We seek the pressure at which SiO2 (rutile) has a minimum direct gap of 5.332 eV (tolerance 0.030 eV). The minimum direct gap is calculated with PBE, using Quantum ESPRESSO. The available settings are 0, 3, 6, 9 and 12 GPa. Runs cannot be performed anywhere else.

We start at 0 GPa and obtain 5.075 eV. Since the first run was already at an end of the range and came out too low, all remaining settings lie on one side. 6 GPa is next and gives 5.394 eV. The results at 0 GPa and 6 GPa bracket the target. At 3 GPa, between them, we obtain 5.237 eV. The target of 5.332 eV falls between the results for 3 GPa and 6 GPa, which are adjacent settings, yet neither result is within the tolerance. We therefore report the closest, 6 GPa, at 5.394 eV. Linear interpolation between the two places the target at roughly 4.8 GPa.